## Finding the biaxial strain in the (001) plane at which GaBP2 (P-4m2) reaches a wanted volume per atom

We look for the biaxial strain in the (001) plane at which GaBP2 (P-4m2) has a volume per atom of 15.20 Å³ (to within 0.02 Å³), using SevenNet-l3i5 in SevenNet. Runs can be performed at 0, +1, +2 and +3 %, but not at any intermediate setting.

Starting at 0 %, we obtain 15.05 Å³.

The result so far is too low. Since stretching a crystal usually gives it more volume, we move to +1 %, which gives 15.19 Å³.

The result falls within the tolerance, and no further runs are needed.